The question considered here is which biaxial strain in the (001) plane brings the mean nearest-neighbour distance of CoNi2RuSi8 (P2/m) to 2.2941 Å, to within 0.0020 Å. It is answered by calculations in the unnamed code with r2SCAN. Runs were possible at -3, -2, -1 and 0 % only, and the discussion below is confined to these settings.

A first run is made at −2 %, yielding 2.2974 Å. At −3 %, the calculation gives 2.2897 Å. This setting was selected because the preceding value was too high and because stretching a crystal usually moves its atoms apart. It follows that none of the available settings satisfies the criterion. The target of 2.2941 Å lies between the values obtained at −3 % and −2 %, two neighbouring settings, but each deviates by more than the tolerance. The smaller deviation belongs to −2 %, at 2.2974 Å. By linear interpolation, the target would be reached at approximately −2.4 %.